I sought the biaxial strain in the (0001) plane at which the in-plane stress of AlGa2N3 (P3m1) comes to 8.13 GPa with a tolerance of 0.90 GPa, running r2SCAN calculations in VASP 6.6.1 at several settings. The available data are limited to the settings -2, -1, +1 and +2 %.

At +1 %, the starting point, the result is 4.43 GPa. The search has so far produced a value that is too low. As more stretching needs more tensile stress, the setting to try next is +2 %. Its result is 8.53 GPa. This lies within the tolerance of the target, so I end the search here, after two runs. An interpolation between the runs puts the setting for exactly 8.13 GPa at roughly +1.90 %.